The aim is the biaxial strain in the (100) plane at which the mean nearest-neighbour distance of HfTaMoSi6 (P2) comes to 2.5957 Å, within 0.0020 Å. The runs use SevenNet-0 in SevenNet. Only the settings 0, +1.2, +2.4 and +3.6 % can be computed.

A first calculation at 0 % returns 2.5551 Å. It is known that stretching a crystal usually moves its atoms apart. The value so far is too low, so the search continues with +2.4 %, which yields 2.5955 Å. That result meets the target of 2.5957 Å within the tolerance. The search stops after two runs.